**Finding the biaxial strain in its plane that sets the film height of WMoSe4 (single layer)**

Here the biaxial strain in its plane is varied until the film height of WMoSe4 (single layer) lies within 0.005 Å of 3.383 Å. Every run uses GFN1-xTB and the program tblite. The settings at which a run can be made are -2.4, -1.2, 0, +1.2 and +2.4 %, and none besides.

The opening run is made at 0 %, and it returns 3.360 Å. Since the result is too low and its trend is not yet known, a second calculation is carried out at -1.2 %, giving 3.385 Å.

This is within the tolerance, so the search stops here. Interpolated between the runs, the setting for exactly 3.383 Å comes out at about -1.10 %.